I wanted to find the biaxial strain in the (001) plane at which HfTi3O8 (C222) has a minimum direct gap of 2.21 eV, give or take 0.01 eV, and used PBEsol in CP2K to get there. Keep in mind that I can only compute at -3, -2, -1 and 0 %.

At 0 % the first calculation gives 2.25 eV. With the first run placed at one end of the range of settings and its result too high, all remaining candidates lie on a single side. Among them, -2 % comes next, and it gives 2.16 eV. Linearly, the last two runs point to about -0.9 %. I used -1 %, the nearest available setting, which comes out at 2.21 eV. This one is on target: -1 % gives 2.21 eV. In total I needed three runs.